### The pressure that gives ZnCd3S4 (P-43m) a chosen density

This entry records a search for the pressure at which ZnCd3S4 (P-43m) attains a density of 4.98 g/cm³ to within 0.02 g/cm³, using LDA in VASP. For this question the available runs cover 0, 1.5, 3, 4.5 and 6 GPa only.

The opening run is made at 6 GPa and comes out at 5.23 g/cm³. The value so far is too high, and since pressure raises the density, the next setting to try is 3 GPa, which gives 5.07 g/cm³.

A straight line through the last two runs reaches the target at about 1.3 GPa. The nearest available setting is 1.5 GPa, which gives 4.98 g/cm³. With this the result falls inside the tolerance, so no further runs are needed.